A mean nearest-neighbour distance of 2.076 Å, within 0.030 Å, is the target for a search among 14 crystals that contain zinc. Each candidate is calculated in turn with MACE-MPA-0 in MACE. For every candidate, the mean atomic mass is available in advance, as listed here.

```
candidate            mean atomic mass (u)
Mg3Zn5O8 (Cm)                        33.0
MgZnO2 (Amm2)                        30.4
TiZn2SnO6 (C2/m)                     39.3
ZnCdTeSe (I-4m2)                     96.1
HfTiZnPd (P4mm)                      99.5
GdZnPO (R-3m)                        67.4
Zn2Cd2GeSnO8 (Pmm2)                  48.2
TiZn2Co (Heusler)                    59.4
ZnCd5Se3S3 (P3m1)                    80.0
Zn2AgBiO4 (Pmc2_1)                   64.0
KLaZnH6 (P3m1)                       27.7
MgZnCd2O4 (Pm)                       47.3
Zn5Hg2SeS6 (R3m)                     71.4
ZnAlNO (Pmc2_1)                      30.6
```

For crystals that contain zinc, earlier results indicate that the mean nearest-neighbour distance is mostly larger where the mean atomic mass is higher. Candidates are chosen accordingly. The search starts with ZnAlNO, which gives 1.877 Å. With the result too low, MgZnCd2O4 is calculated next, as its mean atomic mass of 47.3 u is higher. The value obtained is 2.048 Å. The crystal sought is thereby found, and no further candidates are examined.